**Finding the pressure that gives CoNi2Cu2 (R3m) the lattice parameter a we want**

Our task is to find the pressure at which CoNi2Cu2 (R3m) has a lattice parameter a of 2.4304 Å, within 0.0030 Å. We shall do this by running PBEsol calculations in the unnamed plane-wave code. We are limited to a fixed set of settings here, namely 0, 5, 10 and 15 GPa, so no other values can be chosen.

Our first calculation is at 15 GPa. The result is 2.4165 Å. So far the value is too low. Since pressure usually shortens the lattice parameters, the next setting to try is 5 GPa, which gives 2.4481 Å. A straight line through the last two runs reaches the target at about 10.6 GPa. The nearest setting available is 10 GPa, which gives 2.4315 Å. That falls within the tolerance, and the search is complete.